Search for a given density of states near the Fermi level in films that contain cadmium

Which of 13 films that contain cadmium reaches a density of states near the Fermi level of 0.83 states/eV per atom, within 0.03 states/eV per atom? PBEsol calculations in the unnamed plane-wave code test one candidate at a time. The mean nearest-neighbour distance of every candidate is known from earlier calculations and listed below.

| candidate | crystal structure | film | mean nearest-neighbour distance (Å) |
|---|---|---|---|
| ThCd3(0001) | – | 10 Å, Cd at the surface | 3.031 |
| Zn2CdRu(100) | – | 7 Å, Cd at the surface | 2.590 |
| Hf4CdAu(110) | – | 9 Å, Cd at the surface | 2.868 |
| Cd3SeS2(11-20) | P-3m1 | 5.8 Å | 2.672 |
| Nb5Zn6Cd9(111) | – | 12 Å, Zn at the surface | 2.836 |
| Cd2SeS(100) | P4/nmm | 10.0 Å | 2.580 |
| CdSe(110) | rock salt | 8.0 Å | 2.653 |
| Cd2Ag3BiO6(010) | C2/m | 15.2 Å | 2.089 |
| Nb5Cd9Ag6(111) | – | 12 Å, Ag at the surface | 2.902 |
| Cd2TeSe(110) | – | 8 Å, Te at the surface | 2.778 |
| Th2Cd3Hg3(0001) | – | 10 Å, Hg at the surface | 3.020 |
| CdCoO2(10-10) | R-3m | 5.3 Å | 1.993 |
| Li4Cd2AgHg(110) | – | 9 Å, Hg at the surface | 2.780 |

Among films that contain cadmium, those whose mean nearest-neighbour distance is larger have mostly shown a higher density of states near the Fermi level in earlier results. The search uses this as a guide.

Hf4CdAu(110) comes first. Its density of states near the Fermi level is 1.26 states/eV per atom.

The result is too high. Next comes Zn2CdRu(100), whose mean nearest-neighbour distance is smaller (2.590 Å). It gives 0.61 states/eV per atom.

The linear estimate from the last two results is a mean nearest-neighbour distance of about 2.684 Å. The closest remaining candidate is Cd3SeS2(11-20), at 2.672 Å: 0.34 states/eV per atom.

Moving away from the target, Cd3SeS2(11-20) shows that mean nearest-neighbour distance is not the only factor. The search goes on. To go up, the next choice is Nb5Zn6Cd9(111), whose mean nearest-neighbour distance of 2.836 Å is larger. It gives 0.84 states/eV per atom.

The result meets the target of 0.83 states/eV per atom, which ends the search with this crystal.